Looking through crystals that contain cadmium for a suitable mean nearest-neighbour distance

The question here is which of 15 crystals that contain cadmium has a mean nearest-neighbour distance of 2.738 Å, within 0.010 Å. The mean nearest-neighbour distance is calculated one candidate at a time with Stillinger-Weber in LAMMPS.

The mean atomic mass of each candidate is already known and is listed in the table below.

\begin{tabular}{lrr}
\hline
candidate & structure & mean atomic mass (u) \\
\hline
Zn3CdSe4 & P3m1 & 78.05 \\
Zn4CdSe4S & Imm2 & 72.19 \\
Cd3Te2Se & P3m1 & 111.90 \\
Zn4CdTe3Se2 & Cm & 91.47 \\
ZnCd2TeSeS & Pmm2 & 88.14 \\
Cd3TeSe2 & P6\_3mc & 103.80 \\
ZnCd2Hg3Te6 & Cm & 138.13 \\
ZnCd7S8 & P3m1 & 69.30 \\
ZnCd3SeS3 & Ima2 & 72.22 \\
Cd6Te5Se & Cm & 115.95 \\
ZnCd3Te2SeS & Pm & 96.11 \\
Cd2TeS & P6\_3mc & 96.12 \\
HgCdSe2 & Cm & 117.74 \\
ZnCd3TeSe2S & Pm & 90.03 \\
Zn3CdS4 & P3m1 & 54.60 \\
\hline
\end{tabular}

For crystals that contain cadmium, previous calculations suggest that a higher mean atomic mass usually goes together with a larger mean nearest-neighbour distance. The search made use of this trend. The first calculation is for Cd3Te2Se and gives 2.714 Å. This is too low, so the next candidate has a higher mean atomic mass: Cd6Te5Se, with 115.95 u. It gives 2.743 Å. This is within the tolerance of the target, so this crystal is the one that was looked for.